### Screening crystals of space group Amm2 for a target value of formation energy

The question here is which of 10 crystals of space group Amm2 has a formation energy of −2.334 eV/atom, within 0.080 eV/atom. The formation energy is calculated with HSE06 in VASP, for one candidate at a time. For each of the candidates, the volume per atom has been determined in previous calculations. The values are as follows.

```
candidate    volume per atom (Å³)
TaTlF8                     13.969
NbTlF8                     13.966
Ca8Bi3PO2                  25.581
VTlF8                      13.649
Na4P3C4N                   22.199
Ca8Bi3SbO2                 26.437
Ba3SnO4                    20.148
ZnCd3Te3S                  31.107
Li8ZrSnO8                  10.534
ZnCd3TeSe2S                28.046
```

Among crystals of space group Amm2, a larger volume per atom has mostly gone together with a higher formation energy in earlier results. The search makes use of this tendency.

A first calculation, for NbTlF8, gives −2.636 eV/atom.

As the last result is too low, we move to TaTlF8, whose volume per atom is larger at 13.969 Å³, and obtain −2.689 eV/atom.

The result for TaTlF8 has moved away from the target, against the rule of thumb, so the volume per atom cannot be all that counts. The search nevertheless goes on. Being too low, this points towards a larger volume per atom. The candidate Ba3SnO4, with a volume per atom of 20.148 Å³, gives −2.310 eV/atom.

That agrees with −2.334 eV/atom within the tolerance, so this crystal is the one we were looking for.